Finding the right biaxial strain in the (0001) plane for a chosen volume per atom in GaSe (R3m)

The question here is which biaxial strain in the (0001) plane brings the volume per atom of GaSe (R3m) to 23.10 Å³, within 0.05 Å³. We answer it with LDA calculations in SIESTA. Only -1.2, 0, +1.2 and +2.4 % are available as settings for the runs.

The search opens at 0 %, with a result of 23.44 Å³.

The value so far is too high. Since stretching a crystal usually gives it more volume, the next setting to try is -1.2 %, which gives 23.10 Å³. That is within the tolerance, so the search ends here after two runs.